Determination of the strain along [001] under uniaxial stress yielding a specified maximum zone-centre phonon frequency without LO shift for FeNi (P4/mmm)

For FeNi (P4/mmm), the strain along [001] under uniaxial stress that brings the maximum zone-centre phonon frequency without LO shift to 293.1 cm⁻¹ within 0.6 cm⁻¹ was sought through calculations with EAM in LAMMPS 22 Jul 2025. No settings other than 0, +1, +2 and +3 % can be used in the calculations.

At 0 %, the first calculation yielded 296.9 cm⁻¹. Since the first run, at the outermost setting, gave too high a value, only one direction was left open. Accordingly, +2 % was examined next, and 288.7 cm⁻¹ was obtained.

According to a straight line through the two latest results, the target lies at about +0.9 %. At +1 %, the nearest possible setting, 293.0 cm⁻¹ was obtained. As this falls within the tolerance, no further settings were examined.